A crystal with an electron affinity of 3.01 eV, within a tolerance of 0.07 eV, is sought among 11 films with (11-20) faces. Calculations are performed one crystal at a time, with LDA in CP2K. The crystal structures used here had previously been relaxed with PBE. The band gap of each candidate is known from earlier calculations and is listed below.

| candidate | crystal structure | film | band gap (eV) |
|---|---|---|---|
| Al5SbAs3P(11-20) | R3m | 4.1 Å | 1.893 |
| ScInCdO4(11-20) | R3m | 5.2 Å | 1.174 |
| YSc2AlN4(11-20) | R3m | 6.4 Å | 1.218 |
| Tl3ICl2(11-20) | P-6m2 | 6.9 Å | 2.283 |
| CdSiAs2(11-20) | R3m | 4.2 Å | 1.006 |
| AlN(11-20) | P6_3/mmc | 9.9 Å | 2.094 |
| YAlO3(11-20) | R-3c | 10.6 Å | 3.867 |
| Sn2TeSe(11-20) | R-3m | 4.4 Å | 1.045 |
| AlGaIn2N4(11-20) | P3m1 | 8.4 Å | 0.744 |
| ScZnInO4(11-20) | R3m | 8.6 Å | 1.621 |
| SiGe(11-20) | P3m1 | 6.0 Å, H-capped | 1.488 |

In earlier results for films with (11-20) faces, the band gap and the electron affinity mostly move in opposite directions: a larger band gap goes with a smaller electron affinity. This trend is used in selecting the next candidate. A first calculation for Al5SbAs3P(11-20) gave an electron affinity of 3.83 eV. As the last result is too high, Tl3ICl2(11-20), with a larger band gap (2.283 eV), was calculated next and gave 3.38 eV. To bring the value down, the search moved to a larger band gap: YAlO3(11-20), with 3.867 eV, gave 2.97 eV. This crystal reproduces 3.01 eV within the tolerance and is therefore the one that was looked for.